Finding a crystal with a set effective hole mass among crystals that contain tin

Using AM05 in VASP 6.6.1, we calculate the effective hole mass of 11 crystals that contain tin one by one until a value of 0.725 mₑ, within 0.050 mₑ, turns up. All structures used here come from a prior relaxation with r2SCAN.

Earlier calculations give the following values of band gap for the candidates:

```
candidate   structure  band gap (eV)
Si4Ge5Sn          I-4          0.544
Si2Ge3SnN8         Pm          2.324
MgAg2SnS4       I-42m          0.604
SrAl2SnO6       I-42m          0.953
Ti2SnPb3O9         Cm          2.327
Ba2ZrSnO6      P4/mmm          2.291
SnH5CI3N2        Amm2          0.809
SnAs2H5CI3       Amm2          0.722
WSnO5              C2          2.228
ZrSnPb2O6        P4mm          2.322
Ge4SnTe5           Cm          0.341
```

We choose candidates with one rule in mind: in earlier results for crystals that contain tin, those with a larger band gap mostly had a larger effective hole mass.

1. First up is SrAl2SnO6, which gives 1.174 mₑ.
2. The last value is too high. A smaller band gap points to Ge4SnTe5, at 0.341 eV, which gives 0.194 mₑ.
3. Following a straight line through the last two points, we look for a band gap near 0.673 eV. That leads to SnAs2H5CI3 (0.722 eV), with a result of 0.824 mₑ.
4. From the last two results, a linear estimate places the target at a band gap of about 0.662 eV. Among the candidates left, MgAg2SnS4 with 0.604 eV is nearest. It gives 0.357 mₑ.

The search comes up empty this time. Every result so far, together with the rule we followed, points to a band gap between 0.604 eV and 0.722 eV for the wanted crystal. Yet no untried candidate has a value in that window. SnAs2H5CI3 came closest, with 0.824 mₑ.